# Search over biaxial strain in the (100) plane for a target volume per atom in Ti4Al3Mo (Cm)

Our aim was to locate the biaxial strain in the (100) plane at which Ti4Al3Mo (Cm) has a volume per atom of 15.78 Å³, allowing a deviation of 0.02 Å³, and we did this through a series of PBEsol calculations in VASP. The calculations could only be carried out at -3, -2, -1 and 0 %, so the answer has to be read from these settings.

Our starting point was -2 %, where the calculation gave 15.47 Å³. Since stretching a crystal usually gives it more volume, and the value found so far was too low, the search shifted to -1 %, where the result was 15.61 Å³. From a linear estimate based on the last two runs we expected the target at about +0.2 %, so we ran at 0 %, the closest setting available, and obtained 15.77 Å³. That is close enough to the target of 15.78 Å³, and no further runs were needed.